## Finding a target effective hole mass among crystals of four elements

Among 14 crystals of four elements, the question is which has an effective hole mass of 0.4 mₑ, within 0.1 mₑ. To answer it, candidates are calculated in turn with MS2 in VASP. The crystal structures were relaxed beforehand with PBE, a different method from the one used for the values here.

Values of the minimum direct gap for all candidates, known from earlier calculations, are given here.

| candidate | structure | minimum direct gap (eV) |
|---|---|---|
| Ba2ScTaO6 | P4/mmm | 1.362 |
| LuTaPb2O6 | R3 | 1.780 |
| Ge2CSO | Cc | 1.954 |
| Li2TaNbO6 | R-3 | 3.056 |
| Cs4HfSnI12 | R-3m | 0.975 |
| LaAl2BiO6 | I-42m | 2.651 |
| Tl2CdSnTe4 | I-42m | 0.704 |
| TaNbAl2O8 | C2/m | 1.765 |
| Ge5Te2SeS2 | I4mm | 0.558 |
| Sc2AlBiO6 | R3 | 2.661 |
| Mg2Zn5CdSe8 | R3m | 1.350 |
| ScAlIn2N4 | P4mm | 0.938 |
| Ba2TaAlO6 | P4/mmm | 1.474 |
| Ti2GePbO6 | I4mm | 2.771 |

For crystals of four elements, previous results suggest a simple guide: where the minimum direct gap is larger, the effective hole mass is mostly larger as well. The candidates are picked with this in mind.

The first calculation, for Cs4HfSnI12, gives an effective hole mass of 1.1 mₑ. That is too high, so the next candidate has a smaller minimum direct gap: Ge5Te2SeS2, with 0.558 eV. It gives 0.2 mₑ. The last two points, on a straight line, reach the target at a minimum direct gap near 0.651 eV. The nearest candidate still untried is Tl2CdSnTe4 (0.704 eV), which gives 0.4 mₑ. This crystal is the one that was looked for, so the search ends here.